Target: a mean nearest-neighbour distance of 2.1057 Å for Zr3VO8 (Pm-3m), within 0.0010 Å. The setting varied is pressure, and the mean nearest-neighbour distance is calculated with PBEsol using VASP 6.6.1. Runs are available only at 0, 2, 4 and 8 GPa.

Run 1 was made at 0 GPa and gave 2.1282 Å. The value so far is too high. Since pressure usually brings the atoms closer together, the next run moves to 4 GPa, which gives 2.1164 Å. On a linear estimate the target lies at about 7.6 GPa. Running at the nearest available setting, 8 GPa, yields 2.1054 Å. That is within tolerance of the target, so the search stops here.